**Volume per atom of HgPbSe2 (R-3m) as a function of pressure**

The aim is to find the pressure at which the volume per atom of HgPbSe2 (R-3m) reaches 26.456 Å³, within 0.100 Å³. This is determined from PBE calculations in CP2K 2026.2. The available settings are limited to 0, 1.5, 3 and 6 GPa.

A first run at 0 GPa yields 27.178 Å³. The value so far is too high. Since pressure lowers the volume per atom, the next setting is 3 GPa, which gives 25.789 Å³. A straight line through the last two runs reaches the target at about 1.6 GPa. The nearest available setting is 1.5 GPa, which gives 26.434 Å³. This run is within the tolerance. No further settings are tried.